# Target strain normal to the plane of Ga3InSe3S (P3m1): determination of the biaxial strain in the (0001) plane

The biaxial strain in the (0001) plane is sought at which Ga3InSe3S (P3m1) has a strain normal to the plane of 0.6 % within 0.1 %. Each run is a PBE+D3(BJ) calculation in the unnamed code. The accessible settings are limited to -2, -1, +1 and +2 %.

At +1 %, the first result is −0.7 %.

The current value is too low. It is known that a crystal that is stretched in a plane usually gets thinner across it, so the search moves to −2 % and obtains 1.3 %.

A linear estimate from the last two runs puts the target near −0.9 %. The closest setting available is −1 %, which gives 0.6 %.

The result is within the tolerance, so the search stops here, after three runs.